At what biaxial strain in the (0001) plane does the band gap of Al2AsP (R3m) reach 1.465 eV, to within 0.007 eV? This question is addressed here by calculations with PBE in GPAW 26.7.0. The set of settings at which calculations were possible is limited to -1.5, -0.75, 0, +0.75 and +1.5 %.

The first calculation, at +1.5 %, gives 1.481 eV. A value that is too high at an extreme setting leaves only one direction open. Accordingly, 0 % was examined next, and it gave 1.408 eV. Since the results at 0 % and +1.5 % bracket the target, a run is made at +0.75 %, which lies between them. The value obtained is 1.463 eV. The result is therefore within the tolerance, and the search concludes. The runs, when interpolated, suggest that the value would equal 1.465 eV exactly at about +0.833 %.